Goal: which of 12 point defects in crystals that contain selenium has a change in volume per atom of -0.81 %, within 0.20 %? Change in volume per atom calculated one candidate at a time, with SevenNet-l3i5+D3(BJ) in SevenNet 0.13.0.

Distance to the site's neighbours of the candidates, from earlier calculations:

| candidate | crystal structure | defect | mean distance to neighbours (Å) |
|---|---|---|---|
| HgCdSe2 | P-4m2 | 25% Bi | 2.8259 |
| ZrSn3Se8 | P-3m1 | 6.25% I | 3.0402 |
| Ga4Te2SeS | P3m1 | P-doped, cell of 32 atoms | 2.3666 |
| Sb2TeSe2 | R3m | Cl-doped, +3% biaxial strain in the (0001) plane, cell of 35 atoms | 2.8806 |
| Se | P3_121 | S-doped, cell of 27 atoms | 2.2846 |
| InSe | P6_3/mmc | Hf-doped, cell of 32 atoms | 2.6246 |
| GaCuSe2 | I-42d | 10% Tl | 2.6740 |
| Mg3SeS2 | P3m1 | Au-doped, cell of 24 atoms | 2.5934 |
| WSe2 | P6_3/mmc | Mg-doped, cell of 24 atoms | 2.5899 |
| Sn3Se4S2 | P-3m1 | 12.5% P | 2.5852 |
| Sn2SeS3 | P3m1 | F-doped, cell of 36 atoms | 2.4317 |
| ZnSe2 | Pa-3 | Br-doped, cell of 24 atoms | 2.7243 |

Among point defects in crystals that contain selenium, earlier results link a larger distance to the site's neighbours to a larger change in volume per atom in most cases. The choice follows this.

Began with Au-doped Mg3SeS2, which gives 0.07 %.

Too high. Next comes Sn3Se4S2 with 12.5% P, whose distance to the site's neighbours is smaller at 2.5852 Å. Its result is -0.96 %.

This is the crystal we were looking for. The search ends.